For CoCu (Pmmn), the aim is a mean nearest-neighbour distance of 2.4214 Å within 0.0006 Å. The thickness of a film with (001) faces is varied, and each setting is calculated with PBEsol in Quantum ESPRESSO. We were able to run the calculations at 5, 10, 15 and 20.1 Å, and at no other settings.

The initial setting is 15 Å, and it gives 2.4186 Å. The value is below the target. Since one run alone does not indicate the direction, we try 5 Å, which gives 2.4097 Å. The result went in the wrong direction, so we try 20.1 Å on the opposite side, which yields 2.4217 Å. This is within the tolerance, and the search ends with three runs in total.